A search of crystals of three elements by electronic permittivity

There are 13 crystals of three elements to choose from. The target is an electronic permittivity of 2.8, with a tolerance of 0.1. The candidates are calculated one after another with r2SCAN in the unnamed plane-wave code. Before these calculations, all structures were relaxed with PBE.

Earlier calculations provide the band gap of all candidates. These values are listed below.

| candidate | structure | band gap (eV) |
|---|---|---|
| MgZn2O3 | P-3m1 | 2.37 |
| GaAlN2 | P3m1 | 2.88 |
| AlGa5N6 | P3m1 | 2.39 |
| Si3Ge3N8 | P-6 | 3.48 |
| MgRh2O4 | spinel | 1.54 |
| Tl2SnF6 | P-3m1 | 4.92 |
| KInF4 | I-4m2 | 4.72 |
| Hf3Ge3N8 | R3 | 1.48 |
| MgIn2S4 | spinel | 2.18 |
| LiAgF2 | I-42d | 1.78 |
| AlB5N6 | P31m | 5.73 |
| Zr3Ge3N8 | R3 | 1.51 |
| HfSi5N8 | I-4 | 3.88 |

Among crystals of three elements, a larger band gap mostly goes with a lower electronic permittivity. This is known from earlier results. It helps us choose the next candidate.

1. I started with MgIn2S4. The calculation gives 5.6.
2. The last result is above the target. So I looked for a larger band gap. Tl2SnF6 has a band gap of 4.92 eV and gives 2.7.

The target of 2.8 is met within the tolerance. The search over crystals took two runs.